The biaxial strain in the (0001) plane at which W2TeSe3 (P3m1) attains a chosen band gap

Here the question is at which biaxial strain in the (0001) plane the band gap of W2TeSe3 (P3m1) comes to 0.60 eV (within 0.01 eV). Calculations with PBE+D3(BJ) in VASP 6.6.1 provide the answer. Runs are available at -1, 0, +1 and +2 % and at no other settings.

At 0 %, the starting point, the result is 0.74 eV.

Since the result is too high and one run alone does not show the direction, a second run followed at +1 %. It yields 0.73 eV.

The direction was right, but the step was too small. A run at +2 % gives 0.61 eV.

This is within the tolerance of the target value, so the search ends here after three runs.